# Step by step: reaching a chosen mean nearest-neighbour distance in MgZnO2 (P4/mmm) by changing the biaxial strain in the (001) plane

At which biaxial strain in the (001) plane does the mean nearest-neighbour distance of MgZnO2 (P4/mmm) reach 2.1416 Å, within 0.0020 Å? We answer this with calculations using PBE in CP2K 2026.2. Runs are available at 0, +1, +2 and +3 % and at no other settings.

To begin, we try 0 %. The result is 2.1566 Å.

The value from the first run, made at the end of the range, is too high. The remaining settings all lie on one side, so +2 % comes next. It yields 2.1236 Å.

A straight line through the last two runs reaches the target at about +0.9 %. The nearest available setting is +1 %, which gives 2.1410 Å.

This is within the tolerance of the target, so the search ends here after three runs.